At which strain along [110] under uniaxial stress does the volume per atom of SiO2 (rutile) reach 8.35 Å³, within 0.02 Å³? Calculations with CHGNet 0.3.0 in the chgnet package answer this. Runs are available only at 0, +1.5, +3 and +4.5 %.

The run at 0 % comes first and gives 8.04 Å³.

So far the value was too low. The next setting, +1.5 %, lies on the side indicated by the fact that stretching a crystal usually gives it more volume. Its result was 8.13 Å³.

By a straight line through the two latest values, the target lies at about +5.2 %. At +4.5 %, the nearest setting, the result is 8.34 Å³.

The value is close enough to the target, so no further run is needed. The search took three runs.